### The density of Ti3SbO2 (P-3m1) as a function of pressure

At which pressure does the density of Ti3SbO2 (P-3m1) come to 6.40 g/cm³, within 0.02 g/cm³? We answer this with calculations using PET-OMat-S in UPET 0.3.1. The settings available for the runs were 0, 3, 6, 9 and 12 GPa, and no others.

We start at 0 GPa, which gives 6.29 g/cm³. The value so far is too low. Since pressure raises the density, the next setting should lie on the side that corrects this, so we try 6 GPa, which gives 6.52 g/cm³. Going by a straight line through the last two runs, the target lies at about 2.9 GPa. So the next run is at 3 GPa, the nearest possible setting, which gives 6.41 g/cm³. With this result inside the tolerance, we can stop the search.